Target longitudinal speed of sound: a search among crystals that contain phosphorus

Search over 11 crystals that contain phosphorus. Target longitudinal speed of sound: 6.14 km/s within 0.30 km/s. Each candidate is a separate PBEsol calculation in Quantum ESPRESSO. For each candidate, the volume per atom is already known from earlier calculations. The values are:

```
candidate  structure  volume per atom (Å³)
In3BP4         P-43m                 21.13
AlBP2            R3m                 15.82
Ca2PCl          R-3m                 24.55
Sc4As3P        Pm-3m                 19.39
B2PN             R3m                  8.70
In3AsP2        I-4m2                 26.26
SrMg2AsP        P3m1                 23.64
Al4As3P         Pmm2                 22.25
Ga2BP3          Imm2                 16.85
B2PN           I-42d                  8.50
Ga2InAsP2       P3m1                 22.67
```

Earlier results for crystals that contain phosphorus show a trend. Those with a larger volume per atom mostly have a lower longitudinal speed of sound. This guides the choice of the next candidate.

Starting candidate: Ga2InAsP2, with 5.16 km/s. The value is too low, so the search moves to a smaller volume per atom. In3BP4 has 21.13 Å³, and its result is 5.38 km/s. A straight line through the last two results puts the target at a volume per atom of about 15.81 Å³. AlBP2 comes nearest among those left, at 15.82 Å³. It gives 8.84 km/s. Drawing a straight line through the last two results gives a volume per atom of about 19.96 Å³. Sc4As3P, at 19.39 Å³, is the nearest candidate left. Its result is 6.12 km/s. This is the crystal the search was for. The search ends.